We wish to determine the biaxial strain in the (001) plane that brings the band gap of Li6ZnO4 (P4_2/nmc) to 3.44 eV, to within 0.01 eV. The calculations are made in GPAW with PBEsol. It should be mentioned that the crystal structures were taken from an earlier relaxation with PBE. The available settings are limited to 0, +0.5, +1 and +1.5 %, and the answer must be sought among these.

The first run, at 0 %, gives 3.49 eV.

Since the first run sat at the edge of the available settings and its value was too high, the remaining settings all lie on one side. Of these, +0.5 % is tried next and gives 3.44 eV. The result meets the target of 3.44 eV within the tolerance, and no further runs are needed.